This page records a search among 12 crystals that contain zinc for an effective hole mass of 2.142 mₑ (tolerance 0.070 mₑ). Each candidate was calculated individually with PBE as implemented in FLEUR MaX-R8.1. Before these calculations, all structures were relaxed with PBEsol.

For each candidate, the band gap has already been calculated. These values are collected below.

```
candidate	band gap (eV)
ZnSiN2 (P3m1)	0.78
Mg5Zn2O7 (C2/m)	2.79
ZnHgS2 (P-4m2)	0.59
ZnSiO3 (Pnma)	3.83
SrZn2P2 (P-3m1)	0.81
CaZnO2 (R-3m)	2.85
MgZn2CdS4 (P3m1)	1.78
MgZnGeO3 (P3m1)	0.83
MgZnTe2 (P-4m2)	1.63
Zn3TeS2 (P3m1)	0.34
ZnO (zinc blende)	0.72
MgZnSe2 (P3m1)	1.69
```

Among crystals that contain zinc, a larger band gap has in earlier results mostly gone together with a larger effective hole mass, and the search makes use of this.

Starting with MgZnGeO3, the result is 1.855 mₑ. To raise the result, a candidate with a larger band gap is needed. MgZnTe2, at 1.63 eV, gives 0.293 mₑ. The result for MgZnTe2 does not follow the expected trend and moves away from the target. The band gap is therefore only a partial guide, and further candidates are considered. The next candidate is ZnSiO3, selected for its larger band gap of 3.83 eV, since the previous value was too low. Its result is 2.116 mₑ. Since the value is within the tolerance, this crystal is identified as the one sought, and no further candidates need to be examined.